The task is to find, among 10 crystals that contain selenium, a crystal whose effective electron mass is 0.578 mₑ, with a tolerance of 0.020 mₑ. Each candidate is calculated in turn using optB88-vdW in SIESTA. Before these calculations, the structures were relaxed with r2SCAN+D3(BJ).

The table below lists the minimum direct gap of each candidate, taken from earlier calculations.

\begin{tabular}{lr}
\hline
candidate & minimum direct gap (eV) \\
\hline
HfSnSe2S2 (P3m1) & 1.334 \\
Pt2Sn2SeS7 (Cm) & 1.383 \\
HfSeS (C2/m) & 0.850 \\
BiAsTeSe2 (R3m) & 0.610 \\
HfSeS (P2\_1/m) & 0.944 \\
ScAsTeSe2 (R3m) & 0.409 \\
GaIn3Se3S (P3m1) & 0.510 \\
ZrSnSe2S2 (P3m1) & 1.279 \\
In3Se2S (Cm) & 0.515 \\
GaInSe2 (P3m1) & 0.521 \\
\hline
\end{tabular}

Within crystals that contain selenium, earlier calculations suggest that a larger minimum direct gap usually comes with a larger effective electron mass. That tendency guides which candidate is tried next.

The first candidate is ScAsTeSe2, whose effective electron mass comes out as 0.275 mₑ.

As the result lies below the target, the next choice is HfSeS (P2_1/m), with a larger minimum direct gap of 0.944 eV. It gives 0.728 mₑ.

The last two results, taken on a straight line, point to a minimum direct gap of about 0.767 eV. We therefore take HfSeS (C2/m), whose minimum direct gap of 0.850 eV is nearest, and obtain 0.568 mₑ.

Since this agrees with 0.578 mₑ, the crystal sought has been found, after three runs.